The task is to find the biaxial strain in the (10-10) plane at which SiBPN4 (R3) has a mean nearest-neighbour distance of 1.5211 Å, to within 0.0010 Å. Calculations with PBEsol+D3, run in SIESTA 5.4.2, are used for this. Runs can be carried out at 0, +1.5, +3 and +4.5 %, and at no other setting.

At +1.5 %, the starting point, the result is 1.5121 Å. The current value is too low, and stretching a crystal usually moves its atoms apart. Accordingly, +4.5 % is chosen next. It gives 1.5313 Å. A straight line through the last two points puts the target near +2.9 %. We run at +3 %, the nearest available setting, and obtain 1.5216 Å. The result lies within the tolerance of the target value, and the search stops after three runs.